Calculations at the PET-OMat-S level with UPET were used to find the pressure for which the density of Ba2TiPbO6 (P4/mmm) equals 7.0 g/cm³ to within 0.1 g/cm³. No runs are possible at settings other than 0, 4, 8 and 16 GPa.

At 16 GPa, a value of 7.8 g/cm³ was obtained. The value obtained so far was too high. Since pressure raises the density, the search moved to 8 GPa, which gave 7.4 g/cm³. The target is reached at about 0.0 GPa according to a straight line through the last two results. At 0 GPa, the closest available setting, 7.0 g/cm³ was found. Agreement within the tolerance was thereby reached after three runs, and the search was ended.